This search covers 9 films with (0001) faces. The target is a surface energy of 0.49 J/m², within 0.09 J/m². LDA calculations in CP2K are run for one candidate at a time.

Earlier calculations give the mean nearest-neighbour distance for every candidate. The following table lists them.

| candidate | crystal structure | film | mean nearest-neighbour distance (Å) |
|---|---|---|---|
| Ni3Sn(0001) | P6_3/mmc | 8.4 Å | 2.4740 |
| Cu2Sn3(0001) | P6_3/mmc | 18.8 Å | 2.5993 |
| Ge3N4(0001) | P6_3/m | 4.6 Å | 1.7560 |
| Te(0001) | P3_121 | 5.9 Å | 3.0425 |
| VSi2(0001) | P6_222 | 10.5 Å | 2.4488 |
| AlCoO3(0001) | R-3 | 8.6 Å | 1.7975 |
| Sb(0001) | R-3m | 18.4 Å | 2.9016 |
| In(0001) | P6_3/mmc | 19.0 Å | 3.2277 |
| Ag(0001) | P6_3/mmc | 4.7 Å | 2.8479 |

Earlier results for films with (0001) faces show that those with a larger mean nearest-neighbour distance mostly have a lower surface energy. This trend guides the choice of candidates.

The first candidate is VSi2(0001). Its surface energy comes out as 2.56 J/m². The result exceeds the target. So we choose In(0001), whose mean nearest-neighbour distance is larger at 3.2277 Å. Its result is 0.47 J/m². The tolerance is met by this crystal. The search took two runs in total.